**A wanted minimum direct gap among crystals of three elements**

Here 13 crystals of three elements are searched for a minimum direct gap of 0.838 eV, within 0.100 eV. r2SCAN runs in GPAW take them one after another. Before these calculations, all structures had been relaxed with PBEsol.

The mean atomic mass is already known for every candidate:

| candidate | structure | mean atomic mass (u) |
|---|---|---|
| Al2CS | R3m | 24.51 |
| HfTiO4 | P2_1/m | 48.39 |
| Rb2MoO4 | spinel | 47.27 |
| Pb2SeS | Pmn2_1 | 131.36 |
| Al5GaN6 | R3 | 24.06 |
| VAlO4 | P-42_1m | 23.65 |
| Cd2SeS | P-4m2 | 83.96 |
| Ga3In2N5 | C2 | 50.88 |
| AlInS3 | P6_3/mmc | 47.60 |
| LuNbO4 | P-4m2 | 55.31 |
| GaCuTe2 | I-42d | 97.12 |
| K2AgBr3 | P-3m1 | 70.96 |
| Cd6Te5Se | Cm | 115.95 |

For crystals of three elements, a higher mean atomic mass has mostly come with a smaller minimum direct gap in earlier results, and the choice uses this. The first candidate is Ga3In2N5. Its minimum direct gap comes out as 1.106 eV. Above target, so LuNbO4 is chosen for its higher mean atomic mass of 55.31 u. It yields 2.321 eV. Mean atomic mass pointed one way, but the result for LuNbO4 went the other. The rule of thumb has limits. To bring the value down, the next candidate has a higher mean atomic mass: Cd2SeS (83.96 u). It returns 1.249 eV. The last two points suggest, on a straight line, a mean atomic mass of about 94.94 u. With 97.12 u, GaCuTe2 is the closest remaining choice, giving 0.790 eV. With this result, the crystal sought is identified.